Which of 10 crystals of space group Imm2 has a formation energy of -0.4075 eV/atom, within 0.0400 eV/atom? The formation energy is calculated with PBE in SIESTA, one candidate at a time. Earlier calculations provide the volume per atom listed below for each candidate.

| candidate | volume per atom (Å³) |
|---|---|
| Al2GaSb2As | 28.273 |
| TiNbCrN3 | 9.860 |
| TiNbWN3 | 10.287 |
| VNiPt | 13.149 |
| TaNbAsP | 16.931 |
| ZrHfNb2W2 | 19.344 |
| Al2GaAs2P | 23.022 |
| AlGa2As2P | 23.106 |
| Hf2Mo3SiCN3 | 12.905 |
| TiTa2MoO8 | 11.675 |

Earlier results for crystals of space group Imm2 show that a larger volume per atom mostly goes with a higher formation energy. This guides the choice of candidates.

For Al2GaSb2As, the first candidate, the formation energy is -0.2466 eV/atom. This is too high, so the next candidate has a smaller volume per atom: AlGa2As2P, with 23.106 Å³. It gives -0.4350 eV/atom. That is close enough to the target, and this crystal is the one looked for.